Biaxial strain in the (001) plane and the density of MnRu2Si (Heusler): locating a target value

Find the biaxial strain in the (001) plane for which the density of MnRu2Si (Heusler) equals 9.118 g/cm³, within 0.020 g/cm³. The calculations use PBEsol and run in GPAW. The allowed settings are -1.5, 0, +1.5 and +3 %. We cannot run a calculation at any other setting.

The first run is at 0 %. It gives 9.434 g/cm³. We have a value that is too high. It is known that stretching a crystal usually lowers its density. This points to +3 % as the next setting. That run gives 9.129 g/cm³. The target of 9.118 g/cm³ is reached within the tolerance. The search ends after two runs.